### Adjusting the biaxial strain in the (001) plane to set the mean nearest-neighbour distance of Ba2ScNbO6 (Fm-3m)

For Ba2ScNbO6 (Fm-3m), we search for the biaxial strain in the (001) plane that brings the mean nearest-neighbour distance to 2.202 Å within 0.001 Å. Each run is a PET-OMat-S+D3(BJ) calculation in UPET. For this question the available settings are -1.6, -0.8, 0, +0.8 and +1.6 %. Intermediate values cannot be run.

Our starting point is 0 %, which gives 2.213 Å. The result so far is too high, and stretching a crystal usually moves its atoms apart. On that basis the search continues with -1.6 %, which returns 2.191 Å.

Following a straight line through the last two runs leads to roughly -0.80 %. The closest available setting, -0.8 %, yields 2.202 Å. The result lies within the tolerance, which completes the search after three runs.